### Finding the pressure that gives AlAs (zinc blende) the wanted lattice parameter a

The task is to find out at which pressure the lattice parameter a of AlAs (zinc blende) equals 5.6056 Å, within 0.0070 Å, using calculations with PET-MAD-S 1.6+D3(BJ) in UPET 0.3.1. Only the settings 0, 2, 4 and 6 GPa can be used for the runs, so we have to pick from this list.

The first run, at 0 GPa, gives 5.6532 Å.

Our result is too high, so we need to move the setting. We know that pressure usually shortens the lattice parameters. That points us to 2 GPa, which gives 5.6028 Å. That is close enough to the target of 5.6056 Å, so the search stops here after two runs.